Which of 15 crystals that contain selenium has a minimum direct gap of 4.3 eV, within 0.1 eV? The candidates were calculated one at a time with HSE06@PBE in GPAW 26.7.0 to answer this. The geometries were taken from an earlier relaxation with r2SCAN.

The candidates are listed below together with their mean atomic mass, known in advance.

| candidate | structure | mean atomic mass (u) |
|---|---|---|
| Zn2Cd2Te2SeS | Pmm2 | 90.2 |
| Mg3CdSeS3 | Amm2 | 45.1 |
| CdSe3C | R-3c | 72.3 |
| Pb5Se4S | Immm | 138.4 |
| NaSeCN | R3m | 32.0 |
| MgZn7Se2S6 | P3m1 | 52.0 |
| Zn2Pb6Se5S3 | Pm | 116.6 |
| NaPSe2 | C2/m | 53.0 |
| BeSe | P4_2/mnm | 44.0 |
| Zn2Cd4Se5S | P3m1 | 83.9 |
| Zn2TeSe | R3m | 84.3 |
| Cd3Se2S | I-4m2 | 87.9 |
| Zn4TeSe2S | Cm | 72.4 |
| Mg2Cd3Hg3Se8 | P222 | 101.2 |
| Bi3AsTe5Se | Cm | 141.9 |

For crystals that contain selenium, previous results indicate that the minimum direct gap is mostly smaller when the mean atomic mass is higher, and the search made use of this. The first calculation, for Bi3AsTe5Se, gives a minimum direct gap of 0.9 eV. To raise the value, the search moves to a lower mean atomic mass and takes BeSe (44.0 u), which gives 4.3 eV. This crystal meets the target within the tolerance and ends the search.